Among 9 fluorine interstitials in crystals that contain germanium, a crystal with a defect formation energy of -2.119 eV, within 0.200 eV, was sought. Candidates were calculated one after another with SevenNet-0 in SevenNet.

Before the search, the maximum shift of a host atom of each candidate was known from earlier calculations. The values were these.

```
candidate,crystal structure,defect,max. shift of a host atom (Å)
Ge3Sn,P6_3mc,"F interstitial, cell of 33 atoms",0.074
Ge3N4,I-43d,"F interstitial, cell of 29 atoms",0.221
GeO2,P4_2/mnm,"F interstitial, cell of 25 atoms",0.700
Si2Ge,P-3m1,"F interstitial, cell of 25 atoms",0.188
SiGeO4,Cmmm,"F interstitial, cell of 25 atoms",0.713
ZnGeO3,R-3,"F interstitial, cell of 41 atoms",0.266
ZrHfGe2O8,I-4,"F interstitial, cell of 25 atoms",0.644
Mg2SiGeO6,Cm,"F interstitial, cell of 31 atoms",1.184
Si3Ge,R3m,"F interstitial, cell of 29 atoms",0.553
```

Since earlier results for fluorine interstitials in crystals that contain germanium had mostly paired a larger maximum shift of a host atom with a higher defect formation energy, this relation was used to pick the next candidate.

First, the F interstitial in ZnGeO3 was calculated, giving 1.216 eV. This was too high, so a crystal with a smaller maximum shift of a host atom came next: the F interstitial in Ge3Sn, with 0.074 Å. It gave -2.354 eV. Following a straight line through the two latest results, the target lay at a maximum shift of a host atom of about 0.087 Å. The F interstitial in Si2Ge, at 0.188 Å, was the nearest of those left and gave -1.839 eV. The search was stopped at this point. Judged by the results and by the rule behind the search, the crystal sought should have had a maximum shift of a host atom from 0.074 Å to 0.188 Å. None of the untried candidates lay within these bounds. The closest value recorded, -2.354 eV, belonged to the F interstitial in Ge3Sn.